Screening crystals that contain oxygen by maximum instantaneous d-shell moment

To find a maximum instantaneous d-shell moment of 1.9 μB, within 0.1 μB, among 12 crystals that contain oxygen, we evaluate the candidates one at a time with PBEsol+DMFT in w2dynamics. Before these calculations, the crystal structures had been relaxed with HSE06. The DMFT results are for the paramagnetic state at 600 K. The following table reports the maximum lasting d-shell moment of each candidate as known from earlier calculations.

```
candidate          max. lasting moment of a d shell (μB)
MoO2 (fluorite)                                    1.869
MgTi2O5 (Cmcm)                                     0.027
NiPbO2 (Cmcm)                                      1.776
BiFeO3 (R3c)                                       4.687
SrCoGe2O6 (C2/c)                                   2.885
Ca2RuBiO6 (Fm-3m)                                  2.501
Ca2YRuO6 (C2/m)                                    2.395
LiVO3 (R-3)                                        0.020
MgNiO3 (R-3)                                       0.016
MgMnW2O8 (P2)                                      4.796
TiO2 (Pbcn)                                        0.000
TiGeP2O (Cc)                                       0.000
```

Earlier results indicate that, within crystals that contain oxygen, the maximum instantaneous d-shell moment is mostly larger where the maximum lasting d-shell moment is larger. This trend guides the selection.

For the first candidate, MgTi2O5, the calculation gives 1.2 μB. To raise the result, the next candidate is NiPbO2, whose maximum lasting d-shell moment of 1.776 μB is larger. It gives 1.9 μB. This matches the target of 1.9 μB, and the search stops after two runs.